The target is a minimum direct gap of 1.370 eV, within 0.040 eV, among 9 crystals of four elements. Calculations with LDA in GPAW were done for one candidate at a time. Prior to the calculations reported here, each structure was relaxed with PBEsol. The mean atomic mass of each candidate is already known and is listed in the table below.

```
candidate          mean atomic mass (u)
Sn2Pb3Te4Se (Cm)                    145
CsHgAs3O6 (R3)                       59
Na2CaSnO4 (C2/m)                     34
ScTaGe2O6 (Pmm2)                     47
ZrAl2PbO6 (Imm2)                     45
ZrHfTi2O8 (Pmm2)                     41
CaZnSeS (R3m)                        54
ZnPb3Se2S2 (P3m1)                   114
Ba2HfTiO6 (Fm-3m)                    60
```

Previous results indicate that, for crystals of four elements, those with a higher mean atomic mass tend to have a smaller minimum direct gap. I used this to select the candidates. The search started with Sn2Pb3Te4Se, giving a minimum direct gap of 0.249 eV. As this is too low, a crystal with a lower mean atomic mass was needed, and ZnPb3Se2S2, at 114 u, gives 1.356 eV. The result is within the tolerance of the target, which means this is the crystal being looked for. The search took two runs.